For LaScO3 (Pnma), we look for the strain along [100] under uniaxial stress that brings the band gap to 5.738 eV, allowing a tolerance of 0.008 eV. Each run is an HSE06 calculation in the unnamed code. We take the crystal structures as relaxed earlier with PBEsol. Only the following settings can be computed: 0, +1.5, +3 and +4.5 %.

We start with 0 % and obtain 5.894 eV. Too high at the first, end-of-range setting. That leaves settings on one side only. The next, +3 %, gives 5.801 eV.

A straight line through the last two runs reaches the target at about +5.0 %. The nearest setting available is +4.5 %, which gives 5.735 eV. With this, the target of 5.738 eV is met within the tolerance, and we stop.